**Finding the strain along [110] under uniaxial stress that gives Mg2ZnPd (P4/mmm) a target mean nearest-neighbour distance**

For Mg2ZnPd (P4/mmm), the strain along [110] under uniaxial stress is varied until the mean nearest-neighbour distance reaches 2.731 Å within 0.001 Å. Each run is a PBEsol calculation in VASP 6.6.1. No values are stored for settings other than -3, -2, -1 and 0 %.

The first run, at -3 %, gives 2.720 Å. The value so far is too low. Since stretching a crystal usually moves its atoms apart, the next run uses -1 %, which gives 2.731 Å. That result is close enough to 2.731 Å, and the search stops after two runs.